The aim was to find the strain along [010] under uniaxial stress at which Nb4AsP3 (C2) has a density of 6.86 g/cm³, to within 0.01 g/cm³, using PBE calculations in Quantum ESPRESSO 7.5. Calculations are available only at -2.4, -1.2, 0, +1.2 and +2.4 %, so the answer is limited to these settings.

A first calculation at 0 % yields 6.82 g/cm³. The value so far is too low, and since stretching a crystal usually lowers its density, the next run moved to -1.2 %, which gave 6.86 g/cm³. This meets the target: at -1.2 % the value is 6.86 g/cm³, after two runs in total.